For Si3Ge5Sn2 (C2), the volume per atom depends on share of Si replaced by Pb. Which value gives 28.585 Å³, within 0.300 Å³? MACE-MPA-0 calculations in MACE 0.3.16 decide. For this search, the available settings are 0, 33.3, 66.7 and 100 %. Values in between cannot be calculated.

First try: 33.3 %. This gives 26.248 Å³. This falls short of the target. A single point cannot show the way. At 0 %, the second run gives 24.327 Å³. Next comes a linear estimate. The last two runs point to about 74 %. At 66.7 %, the closest setting, the result is 28.442 Å³. Close enough. The target of 28.585 Å³ is reached, and the search ends after three runs.

Here are the runs, in the order in which they were carried out.

```
share replaced (%)  volume per atom (Å³)
33.3                              26.248
0                                 24.327
66.7                              28.442
```